The question addressed is which pressure gives MgSnTeS (P4/mmm) a mean nearest-neighbour distance of 2.909 Å to within 0.002 Å. The answer comes from a series of PBE calculations in VASP. The available settings are 0, 0.5, 1, 1.5 and 2 GPa, and runs at any other setting are not possible.

Starting at 0 GPa, the workflow obtains 2.924 Å. It is known that pressure usually brings the atoms closer together. With the value so far too high, the workflow continues on the side this indicates and calculates 0.5 GPa, which yields 2.915 Å. A linear estimate based on the last two runs gives about 0.83 GPa, and the run at the nearest available setting, 1 GPa, results in 2.906 Å. Between 0.5 GPa and 1 GPa, two neighbouring settings, the result crosses the target of 2.909 Å, although neither run lands within the tolerance. The workflow reports 1 GPa as the closest, with 2.906 Å, and notes that interpolating linearly between the two results gives about 0.83 GPa.